At which share of Nb replaced by Hf does the mean nearest-neighbour distance of BaNbO3 (cubic perovskite) reach 2.2102 Å, within 0.0006 Å? Calculations with PBEsol in VASP answer this. No setting other than 0, 25, 50 and 75 % can be run.

The first run, at 75 %, gives 2.2282 Å. Since the first run was already at an end of the range and came out too high, all remaining settings lie on one side. 25 % is next and gives 2.2113 Å.

Right direction, too short a step. Going on to 0 % gives 2.2098 Å. That is within tolerance, so no further run is needed. The search took three runs. By interpolation, the value 2.2102 Å itself lies at about 6.7 %.

All runs, in the order made:

| share replaced (%) | mean nearest-neighbour distance (Å) |
|---|---|
| 75 | 2.2282 |
| 25 | 2.2113 |
| 0 | 2.2098 |